The aim was to find, among 14 crystals of space group Pmm2, a crystal whose band gap is 1.03 eV to within 0.06 eV. Each candidate was calculated separately using RPBE in Quantum ESPRESSO 7.5. Before these calculations, the structures were relaxed with a different method, PBEsol. The mean atomic mass is already known for all candidates:

| candidate | mean atomic mass (u) |
|---|---|
| Si3PbC4 | 42.44 |
| Ba2ScTaO6 | 59.66 |
| AlNi2Cu | 51.98 |
| Ga4SbAs2P | 72.68 |
| Si3SnC4 | 31.38 |
| In4SbAs2P | 95.23 |
| ZnHgTeSe | 118.14 |
| TiSnPb2O6 | 67.70 |
| ZnCdTeSe | 96.09 |
| Zn2CdHgTe2Se2 | 107.11 |
| Al4SbAs2P | 51.31 |
| Si3GeC4 | 25.62 |
| GaInSbAs | 95.31 |
| AlCuRh2 | 74.09 |

The choice of the next candidate is guided by earlier results for crystals of space group Pmm2, in which a higher mean atomic mass mostly coincided with a smaller band gap. The calculation for Zn2CdHgTe2Se2, the first candidate, gives 0.34 eV. That is too low, so the next candidate should have a lower mean atomic mass: AlCuRh2, at 74.09 u. It gave 0.00 eV. This result for AlCuRh2 runs against the expected trend, so the mean atomic mass cannot be relied on entirely. Since the result is below the target, I chose a crystal with a lower mean atomic mass, namely Si3GeC4 (25.62 u), which gave 1.49 eV. Draw a straight line through the last two points. It reaches the target at a mean atomic mass of roughly 40.58 u. Si3PbC4, at 42.44 u, is the closest match left. It gives 0.95 eV. A linear estimate from the last two points places the target near a mean atomic mass of 39.95 u. The closest remaining candidate is Si3SnC4, at 31.38 u, which yielded 0.99 eV. With this result, the crystal sought has been found, after five runs.